The aim is the strain along [0001] under uniaxial stress at which Zn5Se2S3 (R3m) has a minimum direct gap of 3.036 eV, to within 0.005 eV. Calculations use mBJ in VASP 6.6.1. The crystal structures were relaxed beforehand with r2SCAN. The available settings are -2.25, -1.5, -0.75 and 0 %. No other setting can be run.

A first run at 0 % yields 2.962 eV. The opening run, at the extreme setting, gave a value below the target. That leaves settings on a single side, and −0.75 % came next, with a result of 3.001 eV. By a straight line through the last two runs, the target lies at about −1.42 %. Taking the nearest setting, −1.5 %, the result is 3.036 eV. Since the result is within the tolerance, the search ends.